The aim is the share of S replaced by Br at which BeS (zinc blende) has a maximum gap near the Fermi level of 4.09 eV, to within 0.03 eV. Calculations use HSE06 in VASP. The structures used here had earlier been relaxed with r2SCAN. The available settings are 0, 3.7, 6.25 and 12.5 %. No other setting can be run.

The first run, at 12.5 %, gives 2.60 eV. The search began at the limit of the available settings, and the result there was too low. With only one direction left open, the next run took 3.7 % and returned 4.03 eV.

That moved toward the target without reaching it, so the search goes on to 0 %, which gives 4.11 eV. This is within the tolerance. The search is complete after three runs. Exactly 4.09 eV would fall near 0.93 %, interpolated from the runs.

The table below lists every run described above, in the order in which they were made.

| share replaced (%) | max. gap near the Fermi level (eV) |
|---|---|
| 12.5 | 2.60 |
| 3.7 | 4.03 |
| 0 | 4.11 |